Calculations with the unnamed code at the PBE level are used to find the biaxial strain in the (100) plane at which Si2Ge3Sn2C (Cm) has a volume per atom of 21.61 Å³ ± 0.08 Å³. No runs are provided outside the set -1.5, 0, +1.5 and +3 %.

Starting value: 22.10 Å³ at 0 %. -1.5 % is chosen next. The value so far is too high, and stretching a crystal usually gives it more volume. The run with -1.5 % gives 21.58 Å³.

This is within the tolerance, and the search ends. Interpolating between the calculated points gives about -1.41 % for exactly 21.61 Å³.